Using PBEsol in VASP, runs at several settings of pressure are made until the density of states near the Fermi level of TiAu (CsCl type) lies within 0.01 states/eV per atom of 1.48 states/eV per atom. At settings other than 0, 2.5, 5 and 7.5 GPa, no runs are possible.

Run one is made at 7.5 GPa and gives 1.51 states/eV per atom. Result of the first run: too high, at an extreme setting. That leaves the settings on one side only. Next: 2.5 GPa, which gives 1.45 states/eV per atom. A straight line through the last two runs reaches the target at about 5.0 GPa. The nearest available setting is 5 GPa, which gives 1.48 states/eV per atom. This is within the tolerance, so the search ends here.